For a set of 10 crystals of space group Imm2, a candidate with a band gap of 5.8 eV, within 0.2 eV, was sought. The calculations were performed with the unnamed plane-wave code and HSE06, one candidate at a time. The crystal structures had been relaxed beforehand with PBE.

Values of the mean atomic mass, available for all candidates beforehand, are collected below.

<table>
<tr><th>candidate</th><th>mean atomic mass (u)</th></tr>
<tr><td>LuYAl2O6</td><td>41.4</td></tr>
<tr><td>GaIn2As2N</td><td>77.2</td></tr>
<tr><td>Zr3Hf3N8</td><td>65.8</td></tr>
<tr><td>SiGe3Sn4O16</td><td>40.7</td></tr>
<tr><td>LaYAl2O6</td><td>37.8</td></tr>
<tr><td>ZnHg2S3</td><td>93.8</td></tr>
<tr><td>NbPtSe2S2</td><td>85.0</td></tr>
<tr><td>ZrHfTiO6</td><td>46.0</td></tr>
<tr><td>Hf3Si3N8</td><td>52.3</td></tr>
<tr><td>In2S3</td><td>65.2</td></tr>
</table>

The choice of the next candidate was based on earlier results for crystals of space group Imm2, according to which a higher mean atomic mass is mostly accompanied by a smaller band gap.

The calculation for SiGe3Sn4O16, chosen as the first candidate, yielded 2.8 eV. As the value was too low, LaYAl2O6 was taken next because of its lower mean atomic mass of 37.8 u. A value of 5.8 eV was obtained. This crystal is therefore the one that was sought, and the search was ended.